## Determination of the share of Li replaced by Na required for a target lattice parameter b in LiC (Immm)

The lattice parameter b of LiC (Immm) was calculated with MACE 0.3.16 at the MACE-MPA-0+D3(BJ) level for several values of the share of Li replaced by Na, until a value of 5.20 Å was reached within 0.02 Å. The available settings are restricted to 0, 25, 75 and 100 %.

A value of 5.15 Å resulted from the initial run at 75 %. As the result fell short of the target and one run does not indicate the direction, a second calculation was performed at 25 %, yielding 4.88 Å. The last step went in the wrong direction, so 100 %, on the other side, was tried next. It gave 5.23 Å. The target of 5.20 Å falls between the results obtained with 75 % and 100 %, which are neighbouring settings, yet neither result lies within the tolerance. The nearer value, 5.23 Å, corresponds to 100 %. An estimate of approximately 91 % is obtained by linear interpolation.